The target is an elastic constant C33 of 283 GPa, within 6 GPa. The candidates are 9 crystals that contain copper. They are calculated one after the other with EAM in LAMMPS.

The mean nearest-neighbour distance of every candidate has been calculated before. These values appear in the table.

| candidate | mean nearest-neighbour distance (Å) |
|---|---|
| FeNi2Cu (R3m) | 2.50 |
| ZrTaCu2 (P4mm) | 2.68 |
| NiCuMo (P3m1) | 2.60 |
| Co3Ni3Cu2 (P-4m2) | 2.51 |
| Co2NiCu (P-6m2) | 2.50 |
| Al3CuPt (P3m1) | 2.53 |
| Co3CuAg2 (P3m1) | 2.58 |
| Al6CuPt (P4/mmm) | 2.76 |
| Cu5Pt (P-3m1) | 2.55 |

Earlier results for crystals that contain copper show that a larger mean nearest-neighbour distance mostly goes with a lower elastic constant C33. This guides the choice among these candidates.

For the first candidate, Co3Ni3Cu2, the elastic constant C33 is 219 GPa.

The value falls short. A smaller mean nearest-neighbour distance should help, so FeNi2Cu (2.50 Å) is next. It gives 281 GPa.

This crystal meets the target. No further candidates are needed.